Looking through point defects in crystals that contain indium for a target change in volume per atom

Among 12 point defects in crystals that contain indium, one with a change in volume per atom of 1.25 %, within 0.20 %, is wanted. The calculations are done with GFN1-xTB in tblite, candidate by candidate.

The table below collects the distance to the site's neighbours of the candidates, taken from earlier calculations.

```
candidate,crystal structure,defect,mean distance to neighbours (Å)
Ga2InP3,Cm,"As-doped, −3.6% biaxial strain in the (11-20) plane, cell of 24 atoms",2.4836
In4AsP3,P-43m,"N-doped, cell of 32 atoms",2.3060
Ga4InAs5,R3m,"Mg-doped, cell of 40 atoms",2.4777
GaIn4As3P2,R3m,25% Te,2.8642
Al3In2As3P2,R3m,"S-doped, cell of 30 atoms",2.3976
Al2In3As4P,R3m,"Se-doped, cell of 30 atoms",2.4859
Al3In5AsP7,Cm,10% Pb,2.6944
InP,wurtzite,5.56% Sb,2.7778
InMo6Se8,R-3,"Br-doped, cell of 30 atoms",2.7572
In5As3P2,R3m,"C-doped, cell of 30 atoms",2.2973
Ga3InP4,R3m,"Cd-doped, +3% biaxial strain in the (0001) plane, cell of 32 atoms",2.6051
In4As3P,Amm2,12.5% Pb,2.7099
```

Among point defects in crystals that contain indium, earlier results suggest that the change in volume per atom is mostly larger when the distance to the site's neighbours is larger. The search makes use of this trend.

First, we calculate S-doped Al3In2As3P2. The result is 0.48 %.

That is too low. Moving to a larger distance to the site's neighbours, we take Mg-doped Ga4InAs5, whose distance to the site's neighbours is 2.4777 Å. Its result is -0.55 %.

For Mg-doped Ga4InAs5, the value moved away from the target, contrary to the rule of thumb. This shows that the distance to the site's neighbours does not decide everything, and we continue. Since the result is below the target, we look for a larger distance to the site's neighbours. Cd-doped Ga3InP4, at 2.6051 Å, gives 0.93 %.

The linear estimate from the last two results is a distance to the site's neighbours of about 2.6326 Å. The closest remaining candidate is Al3In5AsP7 with 10% Pb, with 2.6944 Å, and it yields 1.21 %.

This result meets the tolerance, so this crystal is the one we wanted.